At what biaxial strain in the (001) plane does the birefringence of HfO2 (P4_2/nmc) reach -0.132, to within 0.005? This is answered with a series of PBEsol calculations in Quantum ESPRESSO. Only the settings 0, +1.5, +3 and +4.5 % are available for runs in this workflow.

The first run, at +4.5 %, gives -0.196.

With the first run at the limit of the range giving too low a value, the remaining settings all lie on one side of it. Of these, +1.5 % is taken next. The result is -0.131.

This meets the target of -0.132 within the tolerance, which concludes the search.

For reference, interpolating between runs places exactly -0.132 at around +1.55 %.